**Search for the strain along a shortest lattice vector under uniaxial stress at which V2O5 (single layer) reaches a set band gap**

At which strain along a shortest lattice vector under uniaxial stress does the band gap of V2O5 (single layer) come to 1.834 eV, within 0.010 eV? I settle this with PBE calculations in GPAW 26.7.0. The set of settings I can compute is fixed to -1.5, 0, +1.5 and +3 %, and no other setting can be checked.

The first run, at 0 %, gives 1.972 eV. The value is too high, but I do not yet know the direction. At +3 %, I obtain 1.828 eV. The result lies within the tolerance. I end the search after two runs. Interpolated between the runs, the value of exactly 1.834 eV lies at about +2.88 %.